Goal: find, among 10 films with (001) faces that contain tellurium, one with a density of states near the Fermi level of 0.56 states/eV per atom (±0.01 states/eV per atom). Each candidate is calculated in turn with PBEsol in GPAW. The mean nearest-neighbour distance of every candidate is already known from previous calculations:

```
candidate,crystal structure,film,mean nearest-neighbour distance (Å)
ReTe2(001),Pa-3,9.8 Å,2.611
TeSe(001),P4/mmm,9.4 Å,2.792
LaTe(001),rock salt,6.4 Å,3.187
CoCuTe4(001),P2_1/c,9.5 Å,2.513
MnTe2(001),Pa-3,6.3 Å,2.569
Re2Te3Se(001),–,"13 Å, Se at the surface",2.561
RhTe2(001),Pa-3,12.9 Å,2.606
SnTe2(001),Pa-3,3.7 Å,2.798
Rh3Te4(001),C2/m,5.9 Å,2.580
InTe(001),rock salt,18.5 Å,3.041
```

The choice uses a trend from earlier results for films with (001) faces that contain tellurium: where the mean nearest-neighbour distance is larger, the density of states near the Fermi level is mostly lower.

InTe(001) goes first and gives a density of states near the Fermi level of 0.45 states/eV per atom.

As the value fell short of the target, TeSe(001), whose mean nearest-neighbour distance is smaller at 2.792 Å, was calculated next and gave 0.56 states/eV per atom.

So this one matches 0.56 states/eV per atom, and the search ends here.